### Finding the pressure that gives Y (hcp) the wanted volume per atom

At what pressure does the volume per atom of Y (hcp) come to 27.8 Å³, within 0.2 Å³? This is settled by calculations with GPAW using PBEsol. Calculations are available only at 0, 1.5, 3, 4.5 and 6 GPa, so the answer has to be drawn from these settings.

The search begins at 0 GPa, where the result is 31.3 Å³. The result so far was too high, and since pressure lowers the volume per atom, the next run used 1.5 GPa, which gave 30.2 Å³. A straight line through the last two runs reaches the target at about 4.8 GPa, and the nearest available setting, 4.5 GPa, gives 28.4 Å³. A linear estimate based on the two latest runs gives roughly 5.5 GPa, and the calculation at the closest available setting, 6 GPa, returns 27.7 Å³. This lies within the tolerance, and the search ended there.